## Adjusting share of Te replaced by P to reach a target density in LaTe (rock salt)

The task is to find the share of Te replaced by P that brings the density of LaTe (rock salt) to 5.842 g/cm³ within 0.080 g/cm³. To this end, calculations were performed with LDA in Quantum ESPRESSO 7.5. Only the settings 0, 25, 50, 75 and 100 % are open to calculation in the present work.

The initial run was made at 50 % and produced 6.223 g/cm³. As the value is too high and the direction of the dependence is not yet known, a second run followed at 25 %, with the result 6.585 g/cm³.

On a straight-line estimate through the last two results, the target lies at about 76 %. The next run was therefore made at 75 %, the nearest possible setting, and gave 5.818 g/cm³. The search is therefore complete, having required three runs in total.